Matching a given minimum direct gap among crystals that contain sulfur

The aim is to find which of 13 crystals that contain sulfur has a minimum direct gap of 1.63 eV, within 0.10 eV. The minimum direct gap is calculated for one candidate at a time with LAK in VASP. These calculations used structures relaxed in advance with r2SCAN.

For each candidate, the mean atomic mass is known in advance. The values are:

```
candidate      structure  mean atomic mass (u)
SnPb4Se3S2          R-3m                124.85
Be4CdSe2S3           R3m                 40.26
Na4SeS            P4/mmm                 33.83
Mg3Se2S            P-3m1                 43.82
Cd6SeS5             P3m1                 76.14
MgZn3S4               Pm                 43.59
GaAg2BiS4          I-42m                 77.84
ZrTiS4             P-4m2                 44.56
ScGaAg2S4          I-42m                 57.33
Zn5PbSe3S3            Cm                 72.27
HfP2S6              Fdd2                 48.09
Ag3AsS4            I-42m                 65.85
K2S         antifluorite                 36.75
```

Earlier results for crystals that contain sulfur show that a higher mean atomic mass mostly goes with a smaller minimum direct gap. This tendency guided the choice of candidates.

1. For the first candidate, Na4SeS, the minimum direct gap comes out as 3.08 eV.
2. The value exceeds the target. The next candidate therefore has a higher mean atomic mass: Zn5PbSe3S3, at 72.27 u, which gives 2.40 eV.
3. From the last two results, a linear estimate gives a mean atomic mass of roughly 115.80 u. The nearest remaining candidate, SnPb4Se3S2, has 124.85 u and gives 0.72 eV.
4. This result is too low, so a crystal with a lower mean atomic mass is taken next: GaAg2BiS4, with 77.84 u. It gives 1.35 eV.
5. The value falls short of the target. The next candidate therefore has a lower mean atomic mass: Cd6SeS5, at 76.14 u, which gives 1.58 eV.

This crystal is therefore the one sought.